Target: a lattice parameter a of 5.785 Å for ZrCl4 (P2/c), give or take 0.030 Å. The setting to find is the pressure. Calculations are done with PET-MAD-S 1.6+D3(BJ) in UPET. The available settings are 0, 2, 4 and 8 GPa. There are no runs at any other setting.

We start at 0 GPa. That gives 6.319 Å. Current value: too high. The physics says that pressure usually shortens the lattice parameters, so the next setting is 4 GPa, and it yields 5.955 Å. Right direction, too short a step. So we go on to 8 GPa, which gives 5.784 Å. That is within the tolerance, so the search stops here. Between the runs, interpolation puts exactly 5.785 Å at roughly 7.98 GPa.